**Locating a crystal with a given transverse speed of sound among crystals of four elements**

Here the search runs over 12 crystals of four elements, seeking a transverse speed of sound of 2.167 km/s within 0.050 km/s. We compute one candidate at a time, with Stillinger-Weber in LAMMPS.

As a guide, the following table lists the mean atomic mass of each candidate, which is known beforehand.

| candidate | structure | mean atomic mass (u) |
|---|---|---|
| Zn4CdSeS4 | Cm | 58 |
| Hg6Te3Se2S | P3m1 | 148 |
| Zn2Cd4TeS5 | P3m1 | 72 |
| ZnHg7Te5Se3 | R3m | 147 |
| Zn2HgSeS2 | Cm | 79 |
| Cd2HgSe2S | I-4m2 | 103 |
| Cd3HgSe2S2 | Pmm2 | 95 |
| Zn7HgTe2S6 | P3m1 | 69 |
| Zn5CdHg2S8 | Pm | 69 |
| Zn4TeSeS2 | I-42m | 67 |
| Zn3CdSe2S2 | R3m | 66 |
| ZnCd4Se4S | Cm | 86 |

For crystals of four elements, previous results suggest that the transverse speed of sound is mostly lower where the mean atomic mass is higher. The choice is guided by this.

1. We start with Hg6Te3Se2S, whose transverse speed of sound comes out as 1.413 km/s.
2. Since this falls short, we choose a candidate with a lower mean atomic mass, namely Cd3HgSe2S2 (95 u). Its result is 2.302 km/s.
3. A linear estimate based on the last two results suggests a mean atomic mass of about 103 u. We therefore calculate Cd2HgSe2S, whose mean atomic mass of 103 u is the nearest remaining, and find 2.146 km/s.

Since the result lies within the tolerance, this is the crystal sought and no further candidates need checking.